In this exercise, the biaxial strain in the (001) plane is varied until the mean nearest-neighbour distance of RbCu4Te3 (P4/mmm) equals 2.744 Å within 0.001 Å. The values are calculated with PET-MAD-S 1.6 using UPET. Only the settings 0, +1.5, +3 and +4.5 % may be used for runs. Intermediate values are not accessible.

We begin at 0 %, which yields 2.737 Å. We know from physics that stretching a crystal usually moves its atoms apart. With the present value too low, the appropriate next setting is +1.5 %, and the calculation there gives 2.744 Å. This lies within the tolerance of the target, and the search ends here after two runs.